The aim is to find, among 11 films that contain magnesium, one with a surface energy of 0.76 J/m², to within 0.06 J/m². Candidates are calculated one after another with MACE-MPA-0, using MACE.

For each candidate, the mean nearest-neighbour distance is already available from earlier work. The table lists them.

<table>
<tr><th>candidate</th><th>crystal structure</th><th>film</th><th>mean nearest-neighbour distance (Å)</th></tr>
<tr><td>Mg5Zn2O7(001)</td><td>C2/m</td><td>13.2 Å</td><td>2.06</td></tr>
<tr><td>MgCdSeS(11-20)</td><td>R3m</td><td>6.2 Å</td><td>2.49</td></tr>
<tr><td>MgGaInO4(11-20)</td><td>R3m</td><td>8.5 Å</td><td>1.98</td></tr>
<tr><td>Mg3ZnO4(010)</td><td>C2/m</td><td>6.0 Å</td><td>2.01</td></tr>
<tr><td>Mg3Zn2CdTe6(10-10)</td><td>P31m</td><td>13.4 Å</td><td>2.71</td></tr>
<tr><td>MgZn3Se2S2(11-20)</td><td>P3m1</td><td>9.8 Å</td><td>2.39</td></tr>
<tr><td>Mg2CdSeS2(010)</td><td>Cmc2_1</td><td>10.7 Å</td><td>2.46</td></tr>
<tr><td>MgZnO2(100)</td><td>C2/m</td><td>6.4 Å</td><td>2.12</td></tr>
<tr><td>MgZnSeS(11-20)</td><td>P3m1</td><td>12.1 Å</td><td>2.40</td></tr>
<tr><td>MgTa2O6(001)</td><td>P4_2/mnm</td><td>18.4 Å</td><td>1.95</td></tr>
<tr><td>MgZn4CdO6(010)</td><td>Cm</td><td>5.0 Å</td><td>1.94</td></tr>
</table>

For films that contain magnesium, earlier results suggest that mean nearest-neighbour distance and surface energy move in opposite directions: a larger mean nearest-neighbour distance usually means a lower surface energy. This is how the candidates are chosen.

First calculated: MgZn3Se2S2(11-20), giving 0.29 J/m².

Below the target. Next is MgZnO2(100), with a mean nearest-neighbour distance of 2.12 Å, which is smaller. The calculation gives 0.75 J/m².

Since this lies within the tolerance, the search ends with this crystal.